Among 8 crystals that contain palladium, one with a Young's modulus of 186.7 GPa, within 3.0 GPa, was sought. The Young's modulus was calculated for one candidate at a time with SevenNet at the SevenNet-0 level.

From earlier calculations, the following values of formation energy are available for the candidates.

| candidate | structure | formation energy (eV/atom) |
|---|---|---|
| Fe2PdPt | I4/mmm | -0.165 |
| CoNiPd2Si2Ge2 | Pm | -0.406 |
| Co2Cu4PdPt | P4mm | 0.037 |
| ScPd3 | Cu3Au type | -0.888 |
| FeCoPd4 | Cm | 0.013 |
| Ni7Pd | Pmmm | 0.038 |
| Fe2PdPt | Cmmm | -0.167 |
| CoPd3Si2Ge2 | Pm | -0.481 |

The selection is guided by earlier results for crystals that contain palladium, in which a higher formation energy mostly went with a higher Young's modulus. A first calculation for Fe2PdPt (I4/mmm) gave 155.6 GPa. The value falls short of the target. Accordingly, Ni7Pd, whose formation energy is higher at 0.038 eV/atom, was calculated next and yielded 188.3 GPa. The target of 186.7 GPa is thus met within the tolerance, and the search is concluded after two runs.